## Screening crystals of three elements for a chosen effective electron mass

This search covers 12 crystals of three elements. The target is an effective electron mass of 0.39 mₑ, within 0.02 mₑ, and each candidate gets its own WC run in SIESTA. The table lists the minimum direct gap of each candidate from earlier calculations.

| candidate | minimum direct gap (eV) |
|---|---|
| CsInS2 (I4/mcm) | 2.098 |
| Ga2HgTe4 (I-4) | 0.744 |
| RbInS2 (I4/mcm) | 2.125 |
| RbLaSe2 (R-3m) | 2.492 |
| BaSrF4 (P4/mmm) | 6.877 |
| Al5Sb4As (R3m) | 0.439 |
| NaCu3O2 (R-3m) | 1.199 |
| SrHfO3 (R3m) | 3.960 |
| MgPb2Br6 (P-3m1) | 2.854 |
| Ga4As3F3 (Cm) | 0.666 |
| KNaO (half-Heusler) | 2.155 |
| Li7AgO4 (P2/m) | 2.421 |

Earlier results for crystals of three elements show that a larger minimum direct gap mostly goes with a larger effective electron mass. This guides the choice.

We start with Ga4As3F3, which gives 0.07 mₑ.

Below target. NaCu3O2 has a larger minimum direct gap, 1.199 eV, and gives 2.38 mₑ.

From the last two results, a straight line gives about 0.740 eV for the minimum direct gap. We take Ga2HgTe4 (0.744 eV) and get 0.08 mₑ.

The search ends without a match. The results so far and the search rule point to a minimum direct gap between 0.744 eV and 1.199 eV. No untried candidate lies in that range. The closest result was for Ga2HgTe4, at 0.08 mₑ.